Runs with r2SCAN in the unnamed plane-wave code are used to locate the share of Ti replaced by La at which the distance to the site's neighbours of TiO2 (rutile) equals 2.38 Å, within 0.01 Å. The calculations can be done at 0, 6.25, 12.5 and 25 % and at no other settings.

First run at 6.25 %: 2.32 Å.

The value is below the target, and the direction is not yet known. Second run at 0 % gives 1.96 Å.

Direction reversed: run at 12.5 %, giving 2.38 Å.

The target was 2.38 Å, and this result is within tolerance. Done.

The table gives every run in order of execution.

| share replaced (%) | mean distance to neighbours (Å) |
|---|---|
| 6.25 | 2.32 |
| 0 | 1.96 |
| 12.5 | 2.38 |